We want to find the strain along [0001] under uniaxial stress at which the uniaxial stress of Si3Ge5Sn2 (R3m) comes to 0.82 GPa, to within 0.20 GPa, using PET-OMAD-S calculations in UPET. We can run the calculation at -1.5, -0.75, +0.75 and +1.5 %, but not at settings between these values.

Our first calculation was done at -0.75 %. It gives -0.74 GPa. Our current value was too low. Physics helps here: more stretching needs more tensile stress. That fixes the side of the next setting, +1.5 %, and the run there gave 1.55 GPa. Drawing a straight line through the last two results puts the target at roughly +0.78 %. The next run was therefore at +0.75 %, the nearest available setting, and gives 0.78 GPa. The value is within the tolerance, and we stopped the search at this point, after three runs in total.